**A target shear modulus among crystals of space group Cmcm that contain oxygen**

We look for a crystal with a shear modulus of 8.39 GPa, give or take 2.00 GPa, among 15 crystals of space group Cmcm that contain oxygen. Each candidate is calculated in turn with MACE-MPA-0 in MACE 0.3.16.

The candidates and their formation energy, as known from earlier calculations, are these:

| candidate | formation energy (eV/atom) |
|---|---|
| BaZr2PbO6 | -2.9830 |
| Li4SiO4 | -2.4723 |
| Li4SnO4 | -1.9744 |
| SnSbClO2 | -1.3885 |
| SrTi2PbO6 | -2.8706 |
| BaCaZr2O6 | -3.3537 |
| GdYCuO4 | -2.7961 |
| SrCuSO | -1.4128 |
| BaMgSO | -2.2164 |
| SrZnSO | -1.8541 |
| CeNO4 | -1.8196 |
| CdAgAsO4 | -1.1394 |
| Na2SnO3 | -1.7429 |
| CsAgO | -0.8521 |
| Al2SnO5 | -2.6007 |

In crystals of space group Cmcm that contain oxygen, as earlier results show, the shear modulus mostly decreases as the formation energy becomes higher. This served as our guide in the search.

1. We start with Al2SnO5, which gives 78.93 GPa.
2. The result is above the target. We therefore pick CsAgO, whose formation energy is higher at -0.8521 eV/atom, and obtain 7.44 GPa.

This crystal is the one the search was after. Finding it took two runs in total.